The strain along [11-20] under uniaxial stress at which the mean nearest-neighbour distance of AlGaO3 (R-3) reaches 1.886 Å, within 0.001 Å, is sought. It is determined by calculations with PBE in VASP. No settings other than -3, -2, -1 and 0 % are available for runs.

Starting at -1 %, the calculation yields 1.893 Å. Because stretching a crystal usually moves its atoms apart, a value that is too high indicates on which side the search should continue. Accordingly, -3 % is tried next, and 1.881 Å is obtained.

On a straight line through the last two results the target lies near -2.2 %. This is approximated by -2 %, which gives 1.886 Å. With this result inside the tolerance, the search is complete after three runs.